**Tuning the lattice parameter a of ReWTe4 (P-6m2) through the pressure**

The question here is which pressure brings the lattice parameter a of ReWTe4 (P-6m2) to 3.524 Å within 0.006 Å. It is answered with rev-vdW-DF2 calculations in VASP. The choice is limited to 0, 1.5, 3 and 4.5 GPa, because runs were possible only at these settings.

The first run, at 4.5 GPa, gives 3.484 Å.
Up to this point the value was too low. It is known that pressure usually shortens the lattice parameters, so the search moved to 1.5 GPa and obtained 3.562 Å.
A straight line through the last two runs reaches the target at about 3.0 GPa. The nearest available setting is 3 GPa, which gives 3.522 Å.
The difference from the target is within the tolerance, and the search was complete after three runs.